**Finding the biaxial strain in the (001) plane at which Ta2WMo2 (I4mm) reaches a target strain normal to the plane**

The question here is at which biaxial strain in the (001) plane the strain normal to the plane of Ta2WMo2 (I4mm) reaches -1.1 %, within 0.1 %. Calculations with PBEsol in VASP 6.6.1 are used to answer it. Within this work, runs are possible at -1.5, -0.75, +0.75 and +1.5 % and at no other settings.

First, -1.5 % is tried, giving 1.2 %.
It is known that a crystal that is stretched in a plane usually gets thinner across it. With the present value too high, the next run therefore uses -0.75 %, which yields 0.6 %.
Drawing a straight line through the last two results puts the target at about +1.38 %, so the next run is at +1.5 %, the nearest setting available. It gives -1.1 %.
Since this result is close enough to the target of -1.1 %, the search ends.